This section looks for the biaxial strain in the (100) plane that brings the strain normal to the plane of Ti2Si3Ge (C2) to -0.8 % within 0.1 %. Each run is a PBEsol calculation in VASP 6.6.1. Calculations are limited to this set: -2, -1, +1 and +2 %.

The first setting is -1 %, which gives 0.5 %.
It helps to remember that a crystal that is stretched in a plane usually gets thinner across it. Our value is too high, so +2 % is the next setting on the right side, and it gives -0.8 %.
This value is close enough to the target, and we stop after two runs.